We now ask at which strain along the line at right angles to a shortest lattice vector under uniaxial stress the minimum direct gap of WMoSeS3 (single layer) reaches 1.58 eV, to within 0.01 eV, and we answer this with calculations using LDA in GPAW. The geometries entering these calculations come from a prior relaxation with r2SCAN. We should keep in mind that runs are possible only at -1.6, -0.8, 0, +0.8 and +1.6 %.

Starting at 0 %, we obtain 1.65 eV. The value is above the target, but from one run alone we cannot tell in which direction to go. A second run at -0.8 % gives 1.68 eV. If we draw a straight line through the last two results, it meets the target at roughly +1.87 %. We therefore run at +1.6 %, the closest setting available, and obtain 1.58 eV. That falls within the tolerance, so no further runs are needed, and the search is complete after three runs.